This experiment determines, with LDA in CP2K, the share of Se replaced by S at which HgSe (wurtzite) has a lattice parameter b within 0.0200 Å of 7.3666 Å. Only the settings 0, 25, 50, 75 and 100 % are available for the calculations.

An initial run at 75 % returns 7.2072 Å.

The value falls short of the target, and one run does not show which way to go, so 50 % is tried next. It gives 7.2852 Å.

Estimate (straight line through the last two runs): about 24 %. Next run at 25 %, nearest available. Result: 7.3595 Å.

This is within the tolerance, and the search ends.

The following table lists the runs in full, in the order in which they were done.

```
share replaced (%)	b (Å)
75	7.2072
50	7.2852
25	7.3595
```